The task is to find the biaxial strain in the (001) plane at which the density of SiSe2 (Ibam) reaches 3.797 g/cm³, within 0.020 g/cm³. This is answered by calculations with r2SCAN+D3(BJ) in VASP 6.6.1. A run may be performed at each of the settings -3, -1.5, 0, +1.5 and +3 %, but at no other setting.

The search begins at +3 %, where the result is 3.474 g/cm³. The result so far is too low, and since stretching a crystal usually lowers its density, the setting +1.5 % is the appropriate next step. It gives 3.576 g/cm³. The straight line through the two most recent results meets the target at roughly -1.8 %. At -1.5 %, the nearest setting available, the result is 3.793 g/cm³. This lies within the tolerance of the target value, and no further runs are needed.